Sought: a crystal among 12 point defects in crystals that contain arsenic whose change in volume per atom is 2.7 %, within 0.2 %. The change in volume per atom is obtained with PET-OMat-S in UPET 0.3.1, for one candidate at a time. For each candidate, the distance to the site's neighbours had already been calculated. These values are collected in the table below.

\begin{tabular}{lrrr}
\hline
candidate & crystal structure & defect & mean distance to neighbours (Å) \\
\hline
Al2SbAs & R3m & Zn-doped, cell of 32 atoms & 2.57 \\
Al5In2As4P3 & R3m & Sb-doped, cell of 42 atoms & 2.68 \\
In2AsP & P2\_13 & 12.5\% Te & 2.97 \\
Al4As3P & Amm2 & 8.33\% C & 2.01 \\
In4AsP3 & Pm & Ge-doped, cell of 32 atoms & 2.62 \\
Ga7Sb3As3P & P1 & Be-doped, cell of 28 atoms & 2.37 \\
AlAs & zinc blende & Se-doped, cell of 32 atoms & 2.57 \\
Ga2InBAs4 & Pm & Sn-doped, cell of 32 atoms & 2.70 \\
Li2MnCoAs2 & P-4m2 & Cd-doped, cell of 24 atoms & 2.85 \\
W2As3 & C2/m & 16.7\% Si & 2.56 \\
Sn4As3 & R-3m & In-doped, cell of 28 atoms & 2.82 \\
Al3AsP2 & Imm2 & 20\% S & 2.46 \\
\hline
\end{tabular}

In the earlier results for point defects in crystals that contain arsenic, the change in volume per atom was mostly larger for crystals whose distance to the site's neighbours is larger. This trend guided the order in which candidates were examined.

The calculation for the first candidate, W2As3 with 16.7% Si, yields -1.7 %. A crystal with a larger distance to the site's neighbours is required, as the last value is too low. In2AsP with 12.5% Te, whose distance to the site's neighbours is 2.97 Å, yields 2.7 %. The target 2.7 % is thereby met, so this crystal was taken as the one looked for.